Among 10 single layers that contain tellurium, we look for one with a minimum direct gap of 1.4 eV, within 0.1 eV. The minimum direct gap is calculated with PBE+D3(BJ) in CP2K for one candidate after another.

Earlier calculations have already provided the mean nearest-neighbour distance for all candidates. They are collected in the following table.

```json
[
  {"candidate": "Al8Te2Se5S", "mean nearest-neighbour distance (Å)": 2.4595},
  {"candidate": "BiTeCl", "mean nearest-neighbour distance (Å)": 2.9857},
  {"candidate": "In2TeSe", "mean nearest-neighbour distance (Å)": 2.7624},
  {"candidate": "Sb2Te2S", "mean nearest-neighbour distance (Å)": 2.9191},
  {"candidate": "Sb4Te4SeS", "mean nearest-neighbour distance (Å)": 2.9148},
  {"candidate": "GaInTe2", "mean nearest-neighbour distance (Å)": 2.7076},
  {"candidate": "BiSb3Te6", "mean nearest-neighbour distance (Å)": 3.0370},
  {"candidate": "InTe", "mean nearest-neighbour distance (Å)": 2.8275},
  {"candidate": "GaTe", "mean nearest-neighbour distance (Å)": 2.5747},
  {"candidate": "InSb3Te6", "mean nearest-neighbour distance (Å)": 3.0003}
]
```

Among single layers that contain tellurium, a larger mean nearest-neighbour distance has mostly gone together with a smaller minimum direct gap in earlier results, and this guides our choice. We begin with In2TeSe, for which the calculation gives 1.2 eV. The result is below the target. We therefore try GaInTe2, with a smaller mean nearest-neighbour distance of 2.7076 Å, and obtain 1.3 eV. That is close enough to the target of 1.4 eV, so this crystal is our answer.